# Dependence of the net spin moment per atom of MnFeCo9Pt (P3m1) on biaxial strain in the (0001) plane

The question is at which biaxial strain in the (0001) plane the net spin moment per atom of MnFeCo9Pt (P3m1) comes to 1.79 μB to within 0.01 μB. It is answered by calculations with PBE in Quantum ESPRESSO. Only the settings -2, -1, 0, +1 and +2 % are available for the calculations.

First setting: 0 %. Result: 1.75 μB. Below target, direction unknown. Second run at +1 %: 1.77 μB. Estimate (straight line through the last two runs): about +2.0 %. Next run at +2 %, nearest available. Result: 1.79 μB. That lies within the tolerance, and no further runs are needed.